# Strain along [1-100] under uniaxial stress as a control on the volume per atom of Zn2CdS3 (P3m1)

The aim here is to find the strain along [1-100] under uniaxial stress at which Zn2CdS3 (P3m1) attains a volume per atom of 21.762 Å³, to within 0.020 Å³. The volume per atom is computed with PBE in GPAW 26.7.0. No settings other than -3.6, -2.4, -1.2 and 0 % were considered in the runs.

A first calculation at 0 % gives a value of 21.970 Å³. The current value is too high, and the physics offers a clear guide here: stretching a crystal usually gives it more volume. Following this, the search turns to -1.2 %, where the value is 21.862 Å³. The last two runs, joined by a straight line, point to roughly -2.3 %. At -2.4 %, the closest setting available, the value is 21.756 Å³. That result is close enough to the target, so no further runs are needed. In total the search took three runs.